**Finding the biaxial strain in the (0001) plane that gives CuS (P6_3mc) a chosen volume per atom**

For CuS (P6_3mc) we are looking for the biaxial strain in the (0001) plane that gives a volume per atom of 17.797 Å³, with a tolerance of 0.040 Å³. The calculations use PET-OMat-S in UPET. The list of possible settings is short: -2.4, -1.2, 0, +1.2 and +2.4 %. Nothing outside that list can be run.

First we try -1.2 %. The result is 17.436 Å³. The result is too low. It helps to recall that stretching a crystal usually gives it more volume. Following that, we try +1.2 %, which gives 17.814 Å³. This result is close enough to the target of 17.797 Å³, which ends the search. Between the runs, we can interpolate: exactly 17.797 Å³ would come at about +1.09 %.